Calculations with PBE in the unnamed plane-wave code are made for one candidate at a time, to find which of 8 crystals that contain hafnium has a minimum direct gap of 4.3 eV within 0.1 eV.

The table below lists the formation energy of the candidates as known from earlier calculations.

\begin{tabular}{lrr}
\hline
candidate & structure & formation energy (eV/atom) \\
\hline
Hf2GeN4 & I-42d & -0.952 \\
La2Hf2O7 & Fd-3m & -3.530 \\
HfCd2O4 & Pbam & -2.021 \\
ZrHfTi2O8 & C222 & -3.216 \\
Zr3HfO8 & P-4m2 & -3.390 \\
HfSe2O6 & P2\_1/c & -1.683 \\
HfTiO4 & Pmmn & -3.114 \\
ZrHfTi2S8 & Amm2 & -1.126 \\
\hline
\end{tabular}

The choice is guided by earlier results for crystals that contain hafnium, in which those with a higher formation energy mostly have a smaller minimum direct gap. As the first candidate, HfTiO4 is calculated, and its minimum direct gap comes out as 2.3 eV. This is too low, so a crystal with a lower formation energy is taken next: La2Hf2O7, with -3.530 eV/atom. It gives 4.3 eV. This crystal matches the target of 4.3 eV, and the search is stopped.